This search looks among 11 crystals that contain arsenic for a band gap of 2.65 eV within 0.20 eV. Each candidate is calculated in turn with PBE0@PBE in GPAW. These results rest on structures relaxed earlier with PBE.

The mean atomic mass is already known for each candidate and is listed below.

\begin{tabular}{lrr}
\hline
candidate & structure & mean atomic mass (u) \\
\hline
AlAsO3 & R3m & 30 \\
Al5GaSb2As4 & P1 & 62 \\
Li3AsO4 & Pnma & 20 \\
Ga3As2P & Cm & 65 \\
AlGa2As2P & P3m1 & 58 \\
Al5GaAs6 & P31m & 55 \\
Al4Bi3AsO12 & R3m & 50 \\
Ga3As2P & Cc & 65 \\
Cd2As2O7 & C2/m & 44 \\
B4SbAs2P & Pmm2 & 43 \\
K2Ca2SbAs & P4mm & 59 \\
\hline
\end{tabular}

Guiding the choice is a rule from earlier results for crystals that contain arsenic: as mean atomic mass rises, band gap mostly falls.

The search begins with Al4Bi3AsO12, which gives 4.89 eV.

Since the result is too high, Ga3As2P (Cm) is chosen next for its higher mean atomic mass of 65 u, and it gives 2.05 eV.

From the last two results, a straight line points to a mean atomic mass of about 62 u. Closest to that is Al5GaSb2As4, with 62 u, which gives 2.17 eV.

Joining the last two results by a straight line gives a mean atomic mass of about 50 u. Al5GaAs6, with 55 u, is nearest among those left and yields 2.67 eV.

The search is complete after four runs, since this crystal meets the target.